# Adjusting share of Pt replaced by Pd to set the density of PtGe (Pnma)

The aim is to find the share of Pt replaced by Pd at which the density of PtGe (Pnma) equals 10.38 g/cm³ to within 0.20 g/cm³. Calculations were performed with PBEsol in VASP. Calculations are available only at 0, 25, 50, 75 and 100 %.

Starting at 100 %, the calculation gives 9.40 g/cm³.

An end setting was used first and its value is too low. Only one side is left to search, and 50 % comes next, with 11.58 g/cm³.

The last two results, connected by a straight line, meet the target at about 78 %. At 75 %, the closest available setting, the result is 10.49 g/cm³.

The result agrees with the target of 10.38 g/cm³ within the tolerance, so no further runs were made.